Which of 13 films that contain gallium has an ionisation energy of 6.952 eV within 0.100 eV? To answer this, candidates were calculated one after another using PBE as implemented in GPAW 26.7.0. The atomic positions and cell parameters used were those obtained from a previous LDA relaxation. Earlier calculations provide the band gap for every candidate. These values are collected in the following table.

| candidate | crystal structure | film | band gap (eV) |
|---|---|---|---|
| Ga3SbP2(11-20) | P3m1 | 7.9 Å | 0.87 |
| AlGa2Sb3(11-20) | P3m1 | 8.6 Å | 0.62 |
| Ga2BiAs(11-20) | R3m | 10.5 Å | 0.33 |
| Ga2O3(100) | C2/m | 11.8 Å | 2.47 |
| Ga3SbAs2(10-10) | – | 10 Å, Sb at the surface | 0.25 |
| Ga2SbP(11-20) | – | 8 Å, Sb at the surface | 0.88 |
| GaTlSe2(100) | I4/mcm | 11.7 Å | 0.57 |
| GaAs(10-10) | – | 10 Å, As at the surface | 1.09 |
| Ga2SbAs(11-20) | – | 8 Å, As at the surface | 1.23 |
| AlGaO3(11-20) | R3c | 7.3 Å | 2.35 |
| GaAl3As4(010) | Cm | 9.9 Å | 1.47 |
| GaBSbAs(11-20) | R3m | 3.8 Å | 1.18 |
| Ga4BiSbP2(11-20) | – | 8 Å, Bi at the surface | 0.83 |

For films that contain gallium, earlier calculations indicate that the ionisation energy is mostly higher where the band gap is larger. This relation informed the order in which candidates were examined.

The first candidate is GaTlSe2(100), for which the ionisation energy comes out at 5.441 eV. Since the result is too low, a candidate with a larger band gap was selected, namely GaAl3As4(010) (1.47 eV), which gives 5.356 eV. The calculation for GaAl3As4(010) runs counter to the rule of thumb, indicating that factors other than the band gap also play a role. Being below the target, this result points to a larger band gap. Ga2O3(100), with 2.47 eV, was therefore calculated next and gives 6.939 eV. This crystal meets the requirement, and no further candidates were examined.